The study seeks the strain along [100] under uniaxial stress at which KCuMoN2 (P-4m2) has a mean nearest-neighbour distance of 2.191 Å, within 0.001 Å. We run SevenNet-l3i5 in SevenNet 0.13.0 to find it. Runs are available at -1.5, -1, -0.5 and 0 % and at no other setting.

We start at 0 % and obtain 2.202 Å. It is known that stretching a crystal usually moves its atoms apart. As the present result is too high, the search continues with −0.5 % and finds 2.197 Å. From the last two runs, a linear estimate puts the target at about −1.10 %. The run at −1 %, the nearest available setting, returns 2.192 Å. This is within the tolerance, so the search ends.